At which strain along [110] under uniaxial stress does the mean nearest-neighbour distance of Sc2AlN3 (I4/mmm) come to 2.075 Å, within 0.001 Å? This was answered with r2SCAN calculations in the unnamed code. Runs were possible only at 0, +1, +2 and +3 %.

Run 1 was made at 0 % and gave 2.086 Å.

The search opened at an extreme setting. The value there exceeded the target, so the next run moved inward to +1 %, which yielded 2.080 Å.

A linear estimate from the last two runs put the target near +1.8 %. The run at +2 %, the closest setting available, gave 2.075 Å.

The tolerance was met at this point, and the search for 2.075 Å was complete.

For reference, each run is listed below in order of execution.

```
strain (%)  mean nearest-neighbour distance (Å)
0                                         2.086
1                                         2.080
2                                         2.075
```